### Pressure needed for a given volume per atom in Nb2WS6 (P-6m2)

The question here is at which pressure the volume per atom of Nb2WS6 (P-6m2) reaches 18.874 Å³, within 0.040 Å³. It is answered with r2SCAN+D3(BJ) calculations in VASP 6.6.1. Calculations for this entry are available only at 0, 0.5, 1, 1.5 and 2 GPa.

Starting at 0 GPa, the calculation gives 19.297 Å³. The value so far is too high, and since pressure lowers the volume per atom, the next setting to try is 1 GPa, which gives 18.878 Å³. This result lies within the tolerance, and the search ends.